**The lattice parameter a of Ni4Pd (R-3m) as a function of share of Pd replaced by Pt**

The question here concerns Ni4Pd (R-3m): for what share of Pd replaced by Pt is its lattice parameter a equal to 4.477 Å, within 0.002 Å? I address it with PBE, as implemented in the unnamed plane-wave code. The available data are limited to the settings 0, 33.3, 66.7 and 100 %.

The run at 33.3 %, with which I began, gives 4.492 Å. That is too high, but from one point alone I cannot tell which direction lowers it. I therefore tried 100 % and obtained 4.524 Å.

A straight line through the last two runs reaches the target at about 2 %. The nearest available setting is 0 %, and there I obtain 4.477 Å. This lies within the tolerance of the target, so I end the search here, after three runs.

All of the runs discussed so far appear in the table that follows, in the order in which I performed them.

| share replaced (%) | a (Å) |
|---|---|
| 33.3 | 4.492 |
| 100 | 4.524 |
| 0 | 4.477 |